To find the share of Cs replaced by Ba that gives Cs2Te3 (Cmc2_1) a lattice parameter c of 8.692 Å (within 0.010 Å), I ran VASP 6.6.1 with r2SCAN at several settings. We can only run it at 0, 8.33, 12.5 and 25 %.

At 25 %, the result was 8.497 Å. My first run was at an end of the range. The value came out too low. That leaves settings on one side only, so I moved to 12.5 %. It gives 8.649 Å. From the last two runs, a linear estimate gives roughly 9.0 %. So I ran 8.33 %, the nearest setting. That gave 8.694 Å. This lies within the tolerance of the target. The search took three runs.